## ScTlS2 (P6_3/mmc): solving for the biaxial strain in the (10-10) plane at a wanted maximum zone-centre phonon frequency without LO shift

For ScTlS2 (P6_3/mmc), I searched for the biaxial strain in the (10-10) plane that gives a maximum zone-centre phonon frequency without LO shift of 363.47 cm⁻¹ within 0.40 cm⁻¹, using r2SCAN in the unnamed plane-wave code. Only -2, -1, 0, +1 and +2 % can be run, and nothing in between.

First run, at 0 %: 367.48 cm⁻¹. That is too high, and one run does not show which direction helps, so I ran −2 % as well: 371.70 cm⁻¹. The last two runs, joined by a straight line, reach the target at roughly +1.9 %. At +2 %, the nearest possible setting, the result is 363.67 cm⁻¹. The target was 363.47 cm⁻¹, and this result is within the tolerance, which ends the search.